### Which biaxial strain in the (001) plane gives ScAlN2 (P-4m2) the wanted minimum direct gap

For ScAlN2 (P-4m2), the biaxial strain in the (001) plane is sought that brings the minimum direct gap to 2.950 eV, within 0.005 eV, using PBE calculations in CP2K. The accessible settings are limited to -2.4, -1.6, -0.8 and 0 %.

Run one, at 0 %: 2.918 eV. Starting from an end of the range gave a value that was too low. All remaining settings lie on one side, and -1.6 % is next. The result is 2.987 eV. The linear estimate from the last two runs is about -0.74 %. The closest setting available is -0.8 %, which gives 2.950 eV. The value falls within the tolerance, and no further runs are needed.